Search among 12 crystals that contain caesium for a volume per atom of 36.12 Å³, tolerance 0.90 Å³. Each candidate run separately with r2SCAN in the unnamed code. Candidates and their mean atomic mass, known in advance:

```
candidate                   mean atomic mass (u)
CsPbCl3 (cubic perovskite)                  89.3
CsGeBr3 (cubic perovskite)                  89.1
CsSnBr3 (cubic perovskite)                  98.3
CsH (R3m)                                   67.0
CsH (zinc blende)                           67.0
CsC (CsCl type)                             72.5
CsPbBr3 (cubic perovskite)                 116.0
CsCaF3 (cubic perovskite)                   46.0
CsH (I4mm)                                  67.0
CsTi3 (Cu3Au type)                          69.1
CsVN2 (Fd-3m)                               53.0
CsHS (I4/m)                                 55.3
```

We pick using a trend seen before in crystals that contain caesium. Those with a higher mean atomic mass mostly have a larger volume per atom. The trend is not assumed beyond crystals that contain caesium.

Began with CsHS, which gives 26.28 Å³. Too low a result points to a higher mean atomic mass, and CsC, at 72.5 u, is calculated next, yielding 32.65 Å³. From the last two results, a straight line points to a mean atomic mass of about 81.9 u. Ran CsGeBr3 (89.1 u): 34.08 Å³. Linear estimate: mean atomic mass near 112.8 u. Nearest remaining candidate is CsPbBr3, at 116.0 u. Got 41.87 Å³. Linear estimate for mean atomic mass: 96.1 u. CsSnBr3 is closest among those left, with 98.3 u. Value 39.86 Å³. The value is too high. With a lower mean atomic mass of 89.3 u, CsPbCl3 is next and gives 36.52 Å³. The crystal we looked for is found. The search ends.